Using VASP 6.6.1 with r2SCAN+D3(BJ), we search for the biaxial strain in the (0001) plane at which GaSe (R3m) has a minimum direct gap of 1.979 eV, to within 0.050 eV. Runs can be done at -2, -1, 0, +1 and +2 %, but not at any setting in between or beyond.

We start at 0 % and get 1.440 eV.

That is too low, and one run does not show which way to go, so a second run is made at −2 %. It gives 1.960 eV. That is close enough to the target of 1.979 eV, so the search ends after two runs.